The question here is at which pressure the change in volume per atom of Hf2WMo3N6 (P3m1) reaches -1.728 %, to within 0.070 %. We answer it with r2SCAN calculations in VASP 6.6.1. The available settings are 1.5, 3, 4.5 and 6 GPa. Any answer therefore has to be one of these values.

Our first calculation is at 1.5 GPa. The result is -0.465 %. We started at the edge of the range of settings. That result was too high, which left only the settings on one side as candidates. Of these, 4.5 GPa came next, with a result of -1.346 %. Assuming the result changes linearly through the last two runs, the target lies at about 5.8 GPa. Using the nearest possible setting, 6 GPa, we obtain -1.772 %. That is close enough to the target of -1.728 %, and no further runs were needed. In total the search took three runs.